This entry tracks a search for the share of Cl replaced by Br that brings the volume per atom of Cs2AgAuCl6 (I4/mmm) to 31.367 Å³, within 0.200 Å³, using r2SCAN calculations in VASP 6.6.1. Bear in mind that we can only look at 0, 33.3, 50, 83.3 and 100 %, since those are the settings for which runs can be done here.

A first calculation at 100 % yields 34.387 Å³. The first run sat at one end of the available settings and its value came out too high. That leaves only the settings on one side, so the next run uses 83.3 %, which gives 33.641 Å³. A straight line through the last two runs reaches the target at about 32 %. The nearest available setting is 33.3 %, which gives 31.281 Å³. That is close enough to the target of 31.367 Å³, and the search ends.